## Finding the biaxial strain in the (0001) plane that gives Cs6Br4O (R-3c) a target strain normal to the plane

At which biaxial strain in the (0001) plane does the strain normal to the plane of Cs6Br4O (R-3c) reach -0.7 %, within 0.1 %? We answer this with PBE calculations in Quantum ESPRESSO 7.5. Keep in mind that runs are possible only at -1.6, -0.8, +0.8 and +1.6 %.

We start at +0.8 % and obtain -0.4 %. At this point the value is too high. Recall that a crystal that is stretched in a plane usually gets thinner across it. Following this, we move to +1.6 %, which gives -0.8 %. That is within the tolerance, and the search ends here. To hit -0.7 % exactly, interpolation between the runs suggests about +1.400 %.